**Screening single layers that contain oxygen by electron affinity**

The target is an electron affinity of 6.37 eV, within 0.10 eV, and the candidates are 8 single layers that contain oxygen. Calculations with LDA in Quantum ESPRESSO 7.5 are run for one of them at a time. Before these calculations, the structures had been relaxed with a different method, rev-vdW-DF2.

For each candidate the band gap is known from earlier calculations, and the values are as follows.

| candidate | band gap (eV) |
|---|---|
| GeSnO2 | 1.702 |
| MoO3 | 1.625 |
| PdSeO3 | 1.023 |
| PbHClO | 3.263 |
| SnO | 2.941 |
| WBr2O2 | 0.569 |
| PbO | 2.570 |
| ZnPtO2 | 0.625 |

Among single layers that contain oxygen, a larger band gap has mostly gone with a smaller electron affinity in earlier results. We use this to decide which candidate to try.

The search begins with PdSeO3, whose electron affinity turns out to be 4.44 eV. We are below the target, so we move to a smaller band gap and take WBr2O2 (0.569 eV). The result is 6.42 eV. The search is complete after two runs, since this crystal meets the requirement.